**Which of the crystals of space group Pm has the band gap we want?**

Which of 10 crystals of space group Pm has a band gap of 1.943 eV, within 0.100 eV? I calculate the band gap with revTPSS in VASP 6.6.1, one candidate at a time. Before these calculations, I relaxed the crystal structures with a different method, LDA. Below is the mean atomic mass of all candidates, known before the search.

```
candidate     mean atomic mass (u)
Ge2SiN4                       32.8
BaCaZr2O6                     45.6
MgZnCd4Se3S3                  72.7
Zr2SiN4                       38.1
TaNbO5                        50.6
TaVO5                         44.6
CdCuSn2O4                     59.7
MgZnCd4S6                     61.0
Ni2PdPtGe4                    88.7
TaSbO5                        54.7
```

Among crystals of space group Pm, earlier results show that a higher mean atomic mass mostly comes with a smaller band gap. So I use the mean atomic mass to decide which candidate to try.

For Ni2PdPtGe4, the first candidate, I get a band gap of 0.000 eV. This is too low, so I take a crystal with a lower mean atomic mass next: CdCuSn2O4, whose mean atomic mass is 59.7 u. It gives 0.000 eV. Since the value is too low, I move to Zr2SiN4, whose mean atomic mass is lower at 38.1 u. The result is 2.004 eV. This is the crystal I was looking for, so the search ends after three runs.